We look among 16 crystals that contain caesium for one with a volume per atom of 21.43 Å³, to within 1.00 Å³. Each candidate is calculated separately with PET-OMat-S in UPET 0.3.1.

We already have the mean atomic mass for all candidates, as listed here.

```
candidate,mean atomic mass (u)
CsCo2As2 (I4/mmm),80.1
CsBaI3 (cubic perovskite),130.2
Cs2Sn2Br3Cl3 (P-4m2),84.9
CsTaS3 (P6_3mc),82.0
Cs2LiSbI6 (Amm2),115.6
Cs2Li2BrCl3 (P-4m2),58.2
Cs3BiSbBr9 (P3m1),103.5
Cs2CdSnI6 (P4/m),125.8
Cs2AuPtO6 (Fm-3m),75.4
CsKNaAlH6 (F-43m),22.8
Cs2KLiCl4 (P4mm),56.7
CsAu2I3 (Cmcm),151.3
CsRbSn4Br5Cl5 (P1),79.4
CsK3Ta2Cl12 (P-4m2),57.6
Cs2SnPbBr6 (P4/mmm),107.1
CsClO3 (R3m),43.3
```

Among crystals that contain caesium, a higher mean atomic mass has mostly gone with a larger volume per atom in earlier results, and this guides which candidate to try next. The first candidate is Cs2KLiCl4, and its volume per atom comes out at 36.53 Å³. To bring the value down toward the target, we try a lower mean atomic mass. CsKNaAlH6, at 22.8 u, gives 14.90 Å³. The last two results, joined by a straight line, indicate a mean atomic mass of about 33.0 u. The next candidate is therefore CsClO3, whose mean atomic mass of 43.3 u is closest, and the calculation gives 21.45 Å³. This crystal meets the target of 21.43 Å³ within the tolerance, so it is the one we were looking for, found after three runs.